The question is which of 10 crystals of space group Cm has a minimum direct gap of 1.048 eV, within 0.100 eV. The minimum direct gap is calculated for one candidate at a time with LDA in SIESTA.

The table below lists the formation energy of each candidate, as obtained in earlier calculations.

```
candidate,formation energy (eV/atom)
Ge3SnTe4,-0.15
ScAlGa2O6,-3.03
In2IBr,-0.88
AlGa3As2P2,-0.41
Sc2InBiO6,-2.81
Li3TaNb2O9,-2.92
CdSn5O6,-1.53
MgPb3Se2S2,-0.83
CaCu2SnSe3S,-0.64
Na2MgSnSe3S,-0.91
```

The choice of the next candidate is guided by earlier results for crystals of space group Cm, in which a higher formation energy is mostly accompanied by a smaller minimum direct gap.

1. The search starts with ScAlGa2O6, for which the calculation gives 3.479 eV.
2. To bring the result down, a candidate with a higher formation energy is needed. The next calculation is for CaCu2SnSe3S, with a formation energy of -0.64 eV/atom, and gives 0.531 eV.
3. A straight line through the last two results puts the target at a formation energy of about -1.06 eV/atom. Of the remaining candidates, Na2MgSnSe3S comes closest (-0.91 eV/atom), and it gives 1.009 eV.

This satisfies the tolerance, so the crystal is the one sought. The search required three runs in total.